Which of 15 crystals that contain silicon has a Fermi velocity of 5.7 ×10⁵ m/s, within 0.2 ×10⁵ m/s? We calculate the Fermi velocity for one candidate at a time, with optB88-vdW in SIESTA. The crystal structures come from an earlier relaxation with PBEsol.

The mean atomic mass needs no new calculation. The table shows it for each candidate.

\begin{tabular}{lrr}
\hline
candidate & structure & mean atomic mass (u) \\
\hline
NbNiSi & half-Heusler & 59.89 \\
CoRuSi2 & P4/mmm & 54.04 \\
Ti2SiGe & P-6m2 & 49.11 \\
PdPtSi & I-4m2 & 109.86 \\
CrCo2Si & Heusler & 49.49 \\
CoPtSi & half-Heusler & 94.03 \\
TiNbSi2 & Immm & 49.24 \\
TaSiC2 & R3m & 58.26 \\
CdCoIrSi & P4mm & 97.91 \\
NiPtSi & I-4m2 & 93.95 \\
PtIrSi & half-Heusler & 138.46 \\
CoNiSi2 & P4/mmm & 43.45 \\
TiPtSi & half-Heusler & 90.34 \\
TiSi & rock salt & 37.98 \\
CoPtSi2 & P4/mmm & 77.55 \\
\hline
\end{tabular}

For crystals that contain silicon, earlier results link the two properties: when the mean atomic mass is higher, the Fermi velocity is mostly higher. We choose candidates with this in mind.

First we calculate NbNiSi. We get 3.1 ×10⁵ m/s.

We need a higher value, so we move to a higher mean atomic mass. CoPtSi has 94.03 u and gives 5.7 ×10⁵ m/s.

That matches the target of 5.7 ×10⁵ m/s, and we stop here after two runs.